The task: find the biaxial strain in the (010) plane at which Zn3PbTe2Se2 (Cm) has a volume per atom of 28.7 Å³, to within 0.1 Å³. Each run is a SevenNet-l3i5+D3(BJ) calculation in SevenNet 0.13.0. The choice is limited to -2.4, -1.2, 0, +1.2 and +2.4 %, the only settings at which runs can be made.

The first run, at 0 %, gives 28.0 Å³. The value is too low. Since stretching a crystal usually gives it more volume, the next setting to try is +2.4 %, which gives 28.7 Å³. The result is within the tolerance, so no more runs are needed. The search took two runs.